Which of 8 crystals that contain aluminium has an effective hole mass of 0.318 mₑ, within 0.010 mₑ? The effective hole mass was calculated for one candidate at a time with PBE in Quantum ESPRESSO. The table below gives, for each candidate, the band gap obtained in earlier calculations.

```
candidate    structure  band gap (eV)
Al3Ga2As2P3        R3m          1.196
Al10SbAsP8          Pm          0.432
Al5As2P3         I-4m2          1.474
AlIn2As2P         Imm2          0.333
Al6P5N            P31m          1.541
AlGa2P2N          Imm2          0.371
Sc3AlGaN5         Imm2          0.885
YAl4N5            I4/m          2.523
```

For crystals that contain aluminium, earlier results indicate that the effective hole mass is mostly larger where the band gap is larger. The choice of candidates follows this tendency. The search begins with AlIn2As2P, which gives 0.076 mₑ. The value lies below the target. Al6P5N, whose band gap is larger at 1.541 eV, is therefore calculated next and gives 0.430 mₑ. Linear estimate from the last two points: target at a band gap of about 1.159 eV. Closest remaining candidate: Al3Ga2As2P3, at 1.196 eV. Result: 0.230 mₑ. Linear estimate from the last two results: a band gap of about 1.348 eV. The closest remaining candidate is Al5As2P3, at 1.474 eV. It gives 0.321 mₑ. This crystal meets the target within the tolerance and is the one sought.